The aim here is to find the biaxial strain in the (0001) plane at which the mean nearest-neighbour distance of GaInSb2 (P3m1) equals 2.720 Å to within 0.002 Å. The calculations use PW91 as implemented in GPAW. Calculations are available only at -3, -2, -1 and 0 %.

The first run, at 0 %, gives 2.735 Å.

It is known that stretching a crystal usually moves its atoms apart. Given a result that is too high, the search continued with -1 %, which gave 2.724 Å.

The direction was right, but the step fell short, so the search proceeds to -2 %. The result is 2.714 Å.

No available setting meets the tolerance. The results for -2 % and -1 %, which are neighbours, bracket the target of 2.720 Å without reaching it. Of the two, -1 % comes closest at 2.724 Å. Linear interpolation places the target at about -1.4 %.

The following table summarises every run discussed above, listed in the order of execution.

| strain (%) | mean nearest-neighbour distance (Å) |
|---|---|
| 0 | 2.735 |
| -1 | 2.724 |
| -2 | 2.714 |